I tried to determine the thickness of a film with (0001) faces at which Na3Bi (P6_3/mmc) reaches a minimum direct gap of 0.534 eV, allowing a deviation of 0.009 eV. All runs were done with HSE06 in VASP. Before these calculations, I had relaxed the crystal structures with PBEsol. The settings available to me were 4.8, 9.6, 14.4 and 19.3 Å, and no others.

I started at 14.4 Å and got 0.458 eV.

With the value too low and only one point so far, I needed a second run to see the trend. At 9.6 Å I got 0.538 eV.

Because this result is within the tolerance of the target, I did not need any further runs.